Which of 10 crystals that contain tin has a Young's modulus of 40.6 GPa, within 5.0 GPa? I calculated the Young's modulus with r2SCAN+rVV10 in the unnamed code, one candidate at a time.

I start from the volumes per atom obtained in earlier calculations, which the table below gives for each candidate.

```
candidate            volume per atom (Å³)
MgZnSn2O6 (R3)                       11.2
SiSnS4 (P-4m2)                       23.3
Sn2Te (P2_1/m)                       36.2
SnSeS (P3m1)                         24.7
Ca3SnO (Pm-3m)                       22.1
SnS (Pnma)                           24.6
Ge7SnTe4 (Cm)                        28.7
ZrTiSnPbO6 (R3m)                     13.4
TiSnPb2O6 (P4mm)                     13.1
LuSc3Au4Sn4 (P-43m)                  22.6
```

For crystals that contain tin, earlier results indicate that a larger volume per atom mostly goes with a smaller value of Young's modulus, and I chose the candidates with this in mind.

1. For the first candidate, SnSeS, the Young's modulus is 51.0 GPa.
2. That is too high, so I turned next to a crystal with a larger volume per atom: Ge7SnTe4, whose volume per atom is 28.7 Å³. It gives 51.2 GPa.
3. The rule of thumb failed for Ge7SnTe4, whose result moved away from the target. The volume per atom is not the only factor, so I went on with the search. Since the result is too high, the next candidate has a larger volume per atom. I chose Sn2Te (36.2 Å³), which gives 38.5 GPa.

I therefore take this crystal as the answer to the search, after three runs in total.